At which strain along [0001] under uniaxial stress does the band gap of IrTe6Br3 (R-3c) come to 0.90 eV, within 0.01 eV? This is determined with rev-vdW-DF2 in Quantum ESPRESSO. Calculations are available only at -0.75, 0, +0.75 and +1.5 %.

A first run at 0 % gives 0.94 eV. Too high, but with one run the direction is unknown. A second run at +0.75 % gives 0.90 eV. This is within tolerance of the target, and the search ends.